Screening of films that contain strontium by ionisation energy

Among 16 films that contain strontium, a crystal with an ionisation energy of 6.99 eV, to within 0.20 eV, was sought. Candidates were calculated one after another with HSE06@PBE, using GPAW 26.7.0. These calculations were performed on structures relaxed in advance with r2SCAN.

The table below gives the band gap of every candidate, as known from previous calculations.

```
candidate	crystal structure	film	band gap (eV)
SrCaOsH6(110)	F-43m	10.4 Å	3.054
SrCaTe2(110)	P4/mmm	19.4 Å	2.594
SrSnTe2(001)	–	13 Å, Sn at the surface	1.083
SrF2(111)	fluorite	9.9 Å	8.397
SrHBr(100)	P4/nmm	10.5 Å	4.678
Sr2SeS(110)	P4/mmm	9.3 Å	3.484
SrS(110)	rock salt	16.9 Å	3.167
SrGaSiH(11-20)	P3m1	8.4 Å	1.066
SrAgSF(100)	P4/nmm	4.0 Å	2.271
Sr3P4(010)	Fdd2	12.9 Å	1.581
SrBi2O6(11-20)	P-31m	8.4 Å	2.304
SrCl2(110)	fluorite	12.2 Å	5.799
BaSrF4(100)	P4/nmm	8.4 Å	7.432
BaSrTe2(001)	–	13 Å, Ba at the surface	2.339
SrSO3(010)	P2_1/m	7.9 Å	5.198
SrH2(001)	Pnma	10.8 Å	4.026
```

Earlier work on films that contain strontium had shown a general tendency for a larger band gap to accompany a higher ionisation energy, and the search followed this tendency.

Starting with SrAgSF(100), the calculation gave 5.38 eV.

Being too low, the result led to the choice of SrHBr(100), a crystal with a larger band gap of 4.678 eV, which yielded 5.95 eV.

The value lay below the target, so the search moved to a larger band gap. For SrCl2(110), with 5.799 eV, the calculation gave 7.12 eV.

With this result the search was complete, as the crystal met the target.